### Which pressure gives Ni3Sn4 (C2/m) the density we want

Take Ni3Sn4 (C2/m). Which pressure gives it a density of 9.876 g/cm³, to within 0.060 g/cm³? We'll find out by running r2SCAN in the unnamed code. The choices are 0, 5, 10, 15 and 20 GPa. Those are the only settings we can run.

We start at 15 GPa. That gives 9.657 g/cm³. Our value is too low. Because pressure raises the density, the next step is 20 GPa. It gives 9.911 g/cm³. That is within the tolerance. We stop here.